The task is to find, among 9 crystals that contain magnesium, a crystal with a band gap of 4.5 eV, to within 0.2 eV. Each candidate is calculated separately with r2SCAN in VASP. These calculations start from structures relaxed with PBEsol. The mean atomic mass needs no new calculation. Its values for all candidates are:

```
candidate           mean atomic mass (u)
MgGeTeSe (P4/mmm)                     76
MgCN2 (I-42d)                         16
La2MgGeO6 (P4/mmm)                    47
Mg5ZnS6 (C2/m)                        32
Mg2ZrTiO6 (Fm-3m)                     28
MgCO3 (R-3c)                          17
Mg2Hg (Pnma)                          83
MgTaNbO6 (P-42_1m)                    44
Mg5Cd2O7 (C2/m)                       33
```

Within crystals that contain magnesium, earlier results show that the band gap is mostly smaller when the mean atomic mass is higher. Candidates are chosen with this in mind.

1. The first candidate is Mg5Cd2O7. Its band gap comes out as 2.3 eV.
2. The value is too low. MgCN2, with a lower mean atomic mass of 16 u, comes next and gives 4.6 eV.

With this result the target of 4.5 eV is met, and the search among the crystals is complete.